Target: density of states near the Fermi level = 0.46 states/eV per atom ± 0.01 states/eV per atom. Candidates: 11 crystals that contain lithium. Method: LDA in Elk, one candidate per run. All calculations use structures previously relaxed with r2SCAN. For every candidate the mean atomic mass is available in advance:

```
candidate           mean atomic mass (u)
LiMg2Hg (Heusler)                   64.0
LiGa2Pd (Heusler)                   63.2
LiCd2P2 (I4/mmm)                    58.7
Li5HfAs2N (P4/mmm)                  41.9
LiPd2Pb (Heusler)                  106.7
LiMg2Tl (Heusler)                   65.0
LiCu2P2 (I4/mmm)                    39.2
LiPd2Ge (Heusler)                   73.1
Li5TiAs2N (P4/mmm)                  27.4
LiMg2Pd (Heusler)                   40.5
LiMg2Zn (Heusler)                   30.2
```

The choice is guided by earlier results for crystals that contain lithium, in which a higher mean atomic mass was mostly accompanied by a higher density of states near the Fermi level.

Calculation begins with Li5TiAs2N, which gives 0.16 states/eV per atom. The value is below the target, which calls for a higher mean atomic mass. LiPd2Ge, at 73.1 u, gives 0.46 states/eV per atom. The tolerance is met, and this crystal is the one looked for. The search took two runs.